This workflow searches 13 crystals that contain gallium for one whose minimum direct gap equals 1.945 eV to within 0.060 eV, calculating candidates one after another with HSE06 in VASP. Structural relaxation was carried out earlier with PBE+D3(BJ), and the relaxed structures served as input for these calculations. The following table lists the known mean atomic mass of each candidate.

| candidate | structure | mean atomic mass (u) |
|---|---|---|
| GaCuBr4 | C2/m | 75.48 |
| AlGaBN3 | P6_3mc | 24.92 |
| GaInS2 | P-6m2 | 62.17 |
| GaInSe2 | P-6m2 | 85.62 |
| GaInS2 | R3m | 62.17 |
| GaInSe3 | R3m | 84.29 |
| GaInS2 | P3m1 | 62.17 |
| TaGaAs2Br2 | Pm | 93.39 |
| GaInS2 | P-3m1 | 62.17 |
| Ga4Te2SeS | P3m1 | 80.64 |
| GaInTe2 | P-3m1 | 109.94 |
| GaS | R-3m | 50.89 |
| AlGa3B2N6 | P-6m2 | 28.48 |

Earlier results for crystals that contain gallium indicate that a higher mean atomic mass mostly goes with a smaller minimum direct gap, and the workflow uses this to choose among the candidates.

1. The first calculation, for TaGaAs2Br2, yields 1.171 eV.
2. This is too low, so the next candidate should have a lower mean atomic mass. The choice is GaInS2 (P-6m2), whose mean atomic mass is 62.17 u, and it gives 1.950 eV.

This crystal satisfies the target within the tolerance, which ends the search after two runs.